Finding the pressure that gives Li2S (antifluorite) a wanted bulk modulus

Using PBE in VASP, the bulk modulus of Li2S (antifluorite) is calculated at several values of the pressure until it comes to 108.6 GPa, within 3.0 GPa. The calculations are limited to 0, 5, 10, 15 and 20 GPa, and no other settings are possible.

The first run, at 0 GPa, gives 40.9 GPa. First run: extreme setting, value too low. Only the settings on one side remain, so 5 GPa comes next. Result: 59.4 GPa.

From the last two results, a straight line meets the target at roughly 18.3 GPa. The run at 20 GPa, the closest available, gives 109.8 GPa. With this, the target 108.6 GPa is met within the tolerance. The search is complete.